For LiTi2BiO6 (R3), we search for the biaxial strain in the (0001) plane that gives a volume per atom of 11.839 Å³ within 0.040 Å³, calculating each setting with r2SCAN+SOC in the unnamed code. Keep in mind that calculations are available only at -2, -1, 0, +1 and +2 %, so the answer has to be one of these settings.

At 0 %, the first calculation yields 11.476 Å³. So far the result is too low. Recall that stretching a crystal usually gives it more volume. Following that, we try +2 % next and obtain 11.851 Å³. This meets the target of 11.839 Å³ within the tolerance, so no further runs are needed. For the record, interpolation between the runs places exactly 11.839 Å³ near +1.94 %.